# Picking out a crystal with the right maximum zone-centre phonon frequency without LO shift from crystals that contain silicon

The task is to pick, from 15 crystals that contain silicon, a crystal whose maximum zone-centre phonon frequency without LO shift is 492.4 cm⁻¹, give or take 10.0 cm⁻¹. Each candidate is calculated in turn with PET-MAD-S 1.6, using UPET 0.3.1. Here are the candidates together with their mean nearest-neighbour distances, taken from earlier calculations.

| candidate | structure | mean nearest-neighbour distance (Å) |
|---|---|---|
| Si5Sn3 | R3m | 2.4474 |
| Zr5Hf3Si8 | Pm | 2.5748 |
| HfTa3Si4 | Pm | 2.4886 |
| Pt8Si5Ge3 | Pm | 2.4434 |
| HfVSiN | R3m | 2.2306 |
| LaYPt4Si4 | P4mm | 2.5896 |
| NbVSiC | R3m | 2.2188 |
| Si3GeO8 | Cmmm | 1.7743 |
| Si7GeSn2 | Imm2 | 2.4278 |
| Si7Ge2Sn | R3m | 2.3834 |
| Si14GeSn | P-42m | 2.3809 |
| ZrTaSi2 | Pmmm | 2.6537 |
| AlMo4SiN2 | P-6m2 | 2.2965 |
| Si3Ge7 | R3m | 2.4127 |
| LaYSi | I4/mmm | 3.0804 |

Among crystals that contain silicon, a larger mean nearest-neighbour distance mostly goes together with a lower maximum zone-centre phonon frequency without LO shift, as earlier results show. This gives us a useful hint for choosing the next candidate.

We start with AlMo4SiN2, whose maximum zone-centre phonon frequency without LO shift comes out as 574.1 cm⁻¹. To bring the value down, a crystal with a larger mean nearest-neighbour distance is needed. Pt8Si5Ge3, with a mean nearest-neighbour distance of 2.4434 Å, gives 370.5 cm⁻¹. A straight line through the last two results puts the target at a mean nearest-neighbour distance of about 2.3554 Å. Of the candidates left, Si14GeSn comes nearest, with 2.3809 Å, and it gives 490.9 cm⁻¹. This time the result is 490.9 cm⁻¹ for Si14GeSn, and that meets the target. In total we needed three runs.